Which of 13 crystals that contain nitrogen has an electronic permittivity of 7.57, within 0.20? Candidates are calculated one by one with PBE in VASP. The minimum direct gap of every candidate is known from earlier calculations and listed below.

\begin{tabular}{lr}
\hline
candidate & minimum direct gap (eV) \\
\hline
ScBN2 (P3m1) & 2.101 \\
MgCN2 (R-3m) & 4.638 \\
ZrSi5N8 (I-4) & 3.280 \\
SiGeN2O (Cc) & 3.660 \\
AgNO3 (R-3c) & 1.875 \\
Al2Ga3InN6 (P-4m2) & 1.373 \\
AlGaB2N4 (Pm) & 3.991 \\
Al2PN (P-4m2) & 1.655 \\
BC2N (Pmm2) & 1.876 \\
Si3N4 (I-43d) & 4.213 \\
Li2SnN2 (P-3m1) & 2.025 \\
BeSiN2 (I-42d) & 3.564 \\
MgSc4ZnN4F4 (F-43m) & 1.913 \\
\hline
\end{tabular}

For crystals that contain nitrogen, a larger minimum direct gap has mostly come with a lower electronic permittivity in earlier results, and the choice uses this.

First up: AlGaB2N4. Result: 5.20. The last result is below the target, so the search moves to a smaller minimum direct gap. Li2SnN2, with 2.025 eV, gives 6.40. To bring the value up, the next candidate has a smaller minimum direct gap: Al2PN (1.655 eV). It returns 7.50. The search ends here, after three runs. This crystal is the one sought.